We look for the biaxial strain in the (001) plane that gives BaCu2O2 (I4_1/amd) a minimum direct gap of 1.02 eV, within 0.01 eV. Each run is a PBEsol calculation in Quantum ESPRESSO. The available settings are 0, +1, +2 and +3 %. No other values can be used.

The first run is at 0 %. It gives 1.26 eV. The first run used the setting at one end of the range, and its value is too high. Only settings on one side are left. The next run uses +2 %. It gives 1.10 eV. A linear estimate from the last two runs gives about +3.0 %. The nearest setting available is +3 %. There we get 1.02 eV. This is close enough to 1.02 eV. We stop after three runs.